Choice of pressure for a target maximum atomic spin moment in MnGaCo2 (Heusler)

Task: find the pressure that brings the maximum atomic spin moment of MnGaCo2 (Heusler) to 2.53 μB (tolerance 0.01 μB). Method: PBEsol, program: Quantum ESPRESSO. Admissible settings: 0, 4, 8 and 12 GPa. No intermediate values can be computed.

The first run, at 0 GPa, gives 2.60 μB.

The first run, made at the end of the available range, gave too high a value. This leaves the settings on one side only. Of these, 8 GPa is next, and it yields 2.54 μB.

This meets the target 2.53 μB within the tolerance. The search ends, having taken two runs.